The question is which biaxial strain in the (0001) plane brings the volume per atom of Ru2B3 (P6_3/mmc) to 9.242 Å³, within 0.010 Å³. Calculations with PBEsol in CP2K 2026.2 answer it. The available settings are -1, -0.5, 0, +0.5 and +1 %. No others can be run.

Run one is at 0 %. It gives 9.315 Å³.
The value so far is too high. It is known that stretching a crystal usually gives it more volume. This points to -1 %. The run there gave 9.168 Å³.
The linear estimate from the last two runs is about -0.50 %. The closest setting on offer is -0.5 %. The result is 9.241 Å³.
This meets the target of 9.242 Å³ within the tolerance. The search stops after three runs.